Here I determine the strain along [100] under uniaxial stress at which BaCu2S2 (I4/mmm) reaches a density of 6.032 g/cm³, within 0.006 g/cm³, by calculation with PBEsol in VASP 6.6.1. The settings available to me are -2, -1, 0, +1 and +2 %, and nothing in between.

A first run at 0 % yields 5.965 g/cm³. The result is too low. I know that stretching a crystal usually lowers its density, so the next setting is -1 %. It gives 5.997 g/cm³.

A linear estimate from the last two runs puts the target at about -2.1 %. I use the nearest setting, -2 %, and obtain 6.028 g/cm³. This is within the tolerance, so the search ends here after three runs.